Exercise: choosing from films that contain tin by ionisation energy

Out of 12 films that contain tin, the aim was to find one with an ionisation energy of 6.692 eV, allowing 0.100 eV. Candidates were calculated one after another with PBEsol in GPAW. We took the crystal structures as previously relaxed with r2SCAN.

Each candidate's band gap had been calculated earlier. The values were as follows.

```
candidate,crystal structure,film,band gap (eV)
SnS2(001),Fd-3m,10.4 Å,0.858
Cd2Sn3O8(110),C2/m,10.9 Å,1.064
Si3Ge2SnC2(11-20),P3m1,9.0 Å,0.154
SnSiO4(100),P-42_1m,6.8 Å,1.999
Si3Sn(010),Fmm2,"19.3 Å, H-capped",0.335
HfSnO4(100),P2_1/m,11.3 Å,2.015
GeSnTeSe(11-20),R3m,6.3 Å,0.721
Sn3TeSe2(100),Immm,4.4 Å,0.810
Si5Sn(010),Imm2,"17.8 Å, H-capped",0.507
GeSnSeS(11-20),R3m,6.0 Å,0.907
PbSnS2(010),Amm2,8.2 Å,1.053
Si2Sn(100),I-4m2,"8.2 Å, H-capped",0.817
```

The choice was guided by earlier results for films that contain tin: among them, a larger band gap mostly came with a higher ionisation energy.

We began with Sn3TeSe2(100) and obtained 4.417 eV. Since the value was below the target, the search moved to a larger band gap with SnSiO4(100), at 1.999 eV, which gave 7.431 eV. The last value exceeded the target, so Cd2Sn3O8(110), with its smaller band gap of 1.064 eV, was calculated next, giving 6.740 eV. This crystal fell within the tolerance, so the search was complete after three runs.